The aim here is to find the pressure that gives Lu (hcp) a mean nearest-neighbour distance of 3.331 Å within 0.002 Å. All calculations were done with PET-OMAD-S in UPET. Only 0, 0.5, 1 and 1.5 GPa can be used as settings.

Starting at 0 GPa, I obtain 3.352 Å. At this point the result was too high. It is known that pressure usually brings the atoms closer together, so the next run used 1 GPa and gave 3.330 Å. The value is within the tolerance, so the search was complete after two runs. By interpolation between the runs, the value of exactly 3.331 Å corresponds to roughly 0.955 GPa.